Which pressure gives ZnPbTe2 (R-3m) a change in volume per atom of -5.568 %, within 0.300 %? Runs with PET-OMat-S in UPET 0.3.1 are carried out until this is settled. The setup permits calculations at 1, 2, 3 and 4 GPa, and no other values can be chosen.

We begin at 4 GPa and obtain -7.252 %. An extreme setting was tried first. Its result falls short of the target, which leaves settings on one side only. Next: 3 GPa, with -5.690 %. At 3 GPa the value of -5.690 % is close enough to the target, and the search is complete.